## Search over thickness of a film with (010) faces for a target density of states near the Fermi level of WP2 (Cmc2_1)

Target: a density of states near the Fermi level of 0.38 states/eV per atom (tolerance 0.02 states/eV per atom) for WP2 (Cmc2_1), to be reached by adjusting the thickness of a film with (010) faces. Method PBE, code PySCF. Calculations are limited to 5.6, 11.2, 16.8 and 22.4 Å.

At 22.4 Å, the result is 0.29 states/eV per atom. Because the first run sat at the edge of the range and its value was too low, the search can only move in one direction. 11.2 Å is next and yields 0.38 states/eV per atom. This matches the target within tolerance. Two runs in total.